Which of 14 single layers has an ionisation energy of 6.430 eV, within 0.100 eV? We calculate the ionisation energy for one candidate at a time, using r2SCAN+D4 in VASP. The crystal structures were relaxed with r2SCAN+D3(BJ) before these calculations.

For each candidate, the band gap is already known from earlier calculations. The table shows these values.

```
candidate  band gap (eV)
CdCl2               4.70
MgCdH4O4            3.21
CdI2                2.90
Cd3Br4Cl2           4.12
AlClO               6.96
BiSb5Te9            0.93
LiHO                4.72
AgNO2               1.37
TeSeO6              3.22
In2Te5              1.36
HgI2                2.24
As                  1.05
BiSbTeSe2           1.14
GaSe                2.57
```

The choice was guided by earlier results for single layers. In that group, those with a larger band gap mostly have a higher ionisation energy. Our first candidate is BiSbTeSe2, with a calculated ionisation energy of 5.794 eV. This is too low. So we pick a crystal with a larger band gap: HgI2, with 2.24 eV. It gives 6.423 eV. That matches the target of 6.430 eV within the tolerance. The search ends with this crystal.